## A search over strain along [010] under uniaxial stress for a target volume per atom in Co4Si3Ge (P2_1)

The question is at which strain along [010] under uniaxial stress the volume per atom of Co4Si3Ge (P2_1) reaches 11.71 Å³, within 0.01 Å³. We answer it with PBEsol calculations in Quantum ESPRESSO. Keep in mind that calculations are possible at 0, +1.2, +2.4 and +3.6 % and at no other settings.

We begin with 0 %, which yields 11.63 Å³. Known from physics: stretching a crystal usually gives it more volume. With the current value too low, the search moves to +2.4 % and obtains 11.71 Å³. With this, the target of 11.71 Å³ is met within the tolerance, and the search stops.